Search over pressure for a target lattice parameter a of SiC (Pnnm)

It is to be determined at which pressure the lattice parameter a of SiC (Pnnm) is 5.0135 Å, with a tolerance of 0.0060 Å. PBEsol calculations in GPAW are used for this. Runs are possible at 0, 4, 8, 12 and 16 GPa and at no other settings.

A first run was made at 4 GPa, giving 5.0574 Å.

It is known that pressure usually shortens the lattice parameters. As the current value is too high, 12 GPa is chosen for the next run, and a value of 4.9989 Å is obtained.

As the target is enclosed by the runs at 4 GPa and 12 GPa, the setting 8 GPa between them was chosen. It gave 5.0271 Å.

The target of 5.0135 Å lies between the results for 8 GPa and 12 GPa, which are neighbouring settings, but neither result is within the tolerance. The closest result, 5.0271 Å, is obtained with 8 GPa. A straight line between the two results reaches the target at about 9.9 GPa.